Pressure and the minimum direct gap of In2BrN (R3m)

Goal: find the pressure at which the minimum direct gap of In2BrN (R3m) reaches 0.71 eV, within 0.02 eV. Calculations with PBEsol in Quantum ESPRESSO are used to answer this. Available settings for the runs: 0, 1, 2 and 4 GPa, and no others.

Starting point 0 GPa yields 0.53 eV. With the starting run at the edge of the range and its value too low, all remaining candidates lie on one side. Result for 1 GPa: 0.63 eV. Drawing a straight line through the two latest results puts the target at about 1.8 GPa, so 2 GPa is used as the nearest available setting. Result: 0.72 eV. This meets the tolerance. Search finished.